The aim is to find the biaxial strain in the (0001) plane at which Ta5Al2C3 (R-3m) has a density of 11.777 g/cm³, to within 0.030 g/cm³. Each run uses r2SCAN in VASP. No setting other than -2, -1, 0, +1 and +2 % is available for a run.

The search begins at 0 %, which gives 12.080 g/cm³. The current result is too high, and stretching a crystal usually lowers its density. This points to +1 % as the next setting. The run there gives 11.931 g/cm³. By a linear estimate from the two most recent runs, the target lies at about +2.0 %. At +2 %, the nearest available setting, the result is 11.792 g/cm³. At +2 %, with 11.792 g/cm³, the target of 11.777 g/cm³ is met after three runs.